This search looks for the biaxial strain in the (001) plane that gives Pb3Te2S (I4/mmm) a strain normal to the plane of -0.297 %. The tolerance is 0.030 %. Each run uses r2SCAN in VASP. The search is limited to -1.6, -0.8, +0.8 and +1.6 %. Runs cannot be made at any other setting.

The opening run uses +0.8 %. It yields -0.144 %. The value so far is too high. It is known that a crystal that is stretched in a plane usually gets thinner across it. The next setting is therefore +1.6 %. It gives -0.281 %. The target is met. The search ends here, after two runs.